The aim is to find, by calculation with PBE in the unnamed plane-wave code, the uniaxial strain along z for which the energy above the undeformed crystal of Cu3N (Pm-3m) equals 8.5 meV/atom within 0.4 meV/atom. Calculations are available at +0.6, +1.2, +1.8, +2.4 and +3 % and at no other settings.

A first calculation is made at +1.8 % and returns 3.2 meV/atom.
With the current result too low, the next step follows from the fact that the energy rises as the crystal is deformed further. That step is +2.4 %, and its value is 5.5 meV/atom.
The change was right in direction but too small. A run at +3 %, further along, yields 8.4 meV/atom.
Here the result agrees with the target of 8.5 meV/atom to within the tolerance, and the search closes after three runs.

Each of the runs discussed so far appears in the table that follows, arranged in order of execution.

| strain (%) | energy above the undeformed crystal (meV/atom) |
|---|---|
| 1.8 | 3.2 |
| 2.4 | 5.5 |
| 3 | 8.4 |